### Finding the biaxial strain in the (010) plane that gives TiWO4 (Cmmm) a chosen volume per atom

We look for the biaxial strain in the (010) plane that brings the volume per atom of TiWO4 (Cmmm) to 11.20 Å³ within 0.04 Å³, using PBE in the unnamed plane-wave code. Only -2, -1, 0, +1 and +2 % are available as settings for the runs.

We start at 0 % and obtain 11.04 Å³. The current result is too low. We use the fact that stretching a crystal usually gives it more volume and choose +2 % as the next setting. This run gives 11.39 Å³. The linear estimate from the last two runs points to about +0.9 %. We run at +1 %, the closest available setting, and obtain 11.22 Å³. We accept this result, since it falls within the tolerance around the target 11.20 Å³. The search ends after three runs.